### Finding the strain along [111] under uniaxial stress that gives Li2InPd (F-43m) the Fermi velocity I want

To find the strain along [111] under uniaxial stress at which Li2InPd (F-43m) has a Fermi velocity of 8.677 ×10⁵ m/s (within 0.005 ×10⁵ m/s), I ran a series of PBE calculations with GPAW. Keep in mind that the available settings are limited to -2, -1, 0, +1 and +2 %.

The search begins at 0 %, which gives 8.704 ×10⁵ m/s. That is higher than wanted. To find out in which direction to move, a second run was done at -2 %, with the result 8.746 ×10⁵ m/s. Drawing a straight line through the two most recent points puts the target near +1.3 %, so the next run is at +1 %, the closest setting available, and it yields 8.680 ×10⁵ m/s. This is close enough to the target of 8.677 ×10⁵ m/s, and the search ends after three runs.